Calculations with PBEsol in VASP were used to find the thickness of a film with (11-20) faces that brings the surface energy of GaAgBrN (R3m) to 0.498 J/m² within 0.020 J/m². The computed settings are restricted to 5, 6.7, 8.3 and 10 Å.

The first run, at 8.3 Å, gives 0.403 J/m².

Too low. With only one run, the direction is unknown, so 6.7 Å was tried next. The result is 0.488 J/m².

This value lies within the tolerance of the target, and the search stops here.